Selection among crystals of space group I-4m2 by basal-plane product of resistivity and mean free path

The question is which of 11 crystals of space group I-4m2 has a basal-plane product of resistivity and mean free path of 12.2 ×10⁻¹⁶ Ω m², within 0.5 ×10⁻¹⁶ Ω m². The basal-plane product of resistivity and mean free path is calculated for one candidate at a time with PBEsol in VASP 6.6.1. Earlier calculations give the volume per atom of each candidate. The table lists these values.

| candidate | volume per atom (Å³) |
|---|---|
| CoNiPt2 | 12.9 |
| BaMgGa3 | 23.0 |
| CoNi2Pd | 11.5 |
| HfCoNiSi2 | 13.1 |
| Ni2PdPt | 12.7 |
| BaMgSi3 | 21.6 |
| TiAlAgRu | 14.8 |
| AlCuAu2 | 14.9 |
| HfPdRuSi2 | 15.1 |
| BaMgIn3 | 28.5 |
| InAu2Pd | 17.0 |

Among crystals of space group I-4m2, a larger volume per atom mostly goes with a larger basal-plane product of resistivity and mean free path. This rule comes from earlier results. It is used to pick the next candidate.

For Ni2PdPt, the first candidate, the basal-plane product of resistivity and mean free path is 5.9 ×10⁻¹⁶ Ω m². This is below the target. The next candidate should have a larger volume per atom. The choice is InAu2Pd (17.0 Å³), which gives 9.7 ×10⁻¹⁶ Ω m². The linear estimate from the last two results is a volume per atom of roughly 19.8 Å³. BaMgSi3, with 21.6 Å³, is the closest of those left, and its result is 18.6 ×10⁻¹⁶ Ω m². The search ends without a match. The results so far and the rule that guided the search place the wanted volume per atom between 17.0 Å³ and 21.6 Å³. No untried candidate has a volume per atom in that range. The closest result was that of InAu2Pd, at 9.7 ×10⁻¹⁶ Ω m².